We want the share of O replaced by P at which Y3TiO6 (P-62m) has a lattice parameter c of 4.29 Å, give or take 0.01 Å. The runs below use r2SCAN in VASP 6.6.1. For this one, runs can be done at 0, 5.56, 8.33 and 16.67 % and nowhere in between.

The run at 8.33 % is the starting point, and it yields 4.33 Å. Too high, but a single run doesn't show the trend. A second run at 16.67 % gives 4.54 Å. The linear estimate through the last two runs is about 6.7 %. Running the nearest setting, 5.56 %, gives 4.29 Å. That is within the tolerance, so the search stops here.

For reference, here are all the runs described above, in the order they were made:

| share replaced (%) | c (Å) |
|---|---|
| 8.33 | 4.33 |
| 16.67 | 4.54 |
| 5.56 | 4.29 |